Searching crystals of two elements for a target mean nearest-neighbour distance

Here the question is which of 15 crystals of two elements gives a mean nearest-neighbour distance of 2.07 Å. A deviation of 0.05 Å is allowed. The mean nearest-neighbour distance is calculated candidate by candidate, using PBEsol in VASP 6.6.1.

The mean atomic mass is already available for all candidates. The table gives it.

| candidate | structure | mean atomic mass (u) |
|---|---|---|
| MnF2 | P4_2/mnm | 31 |
| TiTe | zinc blende | 88 |
| SmBi | rock salt | 180 |
| MoO2 | Fd-3m | 43 |
| YAl3 | Fm-3m | 42 |
| Ca2Pb | antifluorite | 96 |
| LuTi5 | P6/mmm | 69 |
| Si5C7 | C2 | 19 |
| V5Ru | Cmmm | 59 |
| CoCu2 | CdI2 type | 62 |
| ScAs | zinc blende | 60 |
| Al2Ni | I4/mcm | 38 |
| CrAu4 | C2/m | 168 |
| Zn2Bi | P6_3/mmc | 113 |
| Al4Rh | I4/m | 42 |

The choice is guided by earlier results. In crystals of two elements, the mean atomic mass and the mean nearest-neighbour distance mostly rise together. A higher mean atomic mass points to a larger mean nearest-neighbour distance.

The search begins with TiTe. The mean nearest-neighbour distance is 2.72 Å.

That is too high. So the next crystal should have a lower mean atomic mass. The choice is Si5C7, with a mean atomic mass of 19 u. It gives 1.74 Å.

The result is below the target. A crystal with a higher mean atomic mass is needed. V5Ru has a mean atomic mass of 59 u, and it gives 2.54 Å.

A linear estimate points to a mean atomic mass of roughly 35 u. Of the remaining crystals, Al2Ni is closest, with 38 u. The calculation gives 2.46 Å.

The value is too high. The next crystal, MnF2, has a lower mean atomic mass: 31 u. It gives 2.08 Å.

This crystal meets the target of 2.07 Å. The search is complete.